The aim is to find the biaxial strain in the (001) plane that gives In2O3 (Ia-3) a mean nearest-neighbour distance of 2.1192 Å, to within 0.0010 Å. We run calculations with r2SCAN in VASP 6.6.1 to find it. Only the following settings are possible for the runs: -3, -2, -1 and 0 %.

We start at -1 %. The result is 2.1359 Å. It is known that stretching a crystal usually moves its atoms apart. The current value is too high, so the next setting was -2 %. This run gave 2.1277 Å. The last two runs give a linear estimate of about -3.0 %. The nearest available setting is -3 %. It gives 2.1197 Å. This is within the tolerance, and the search is finished.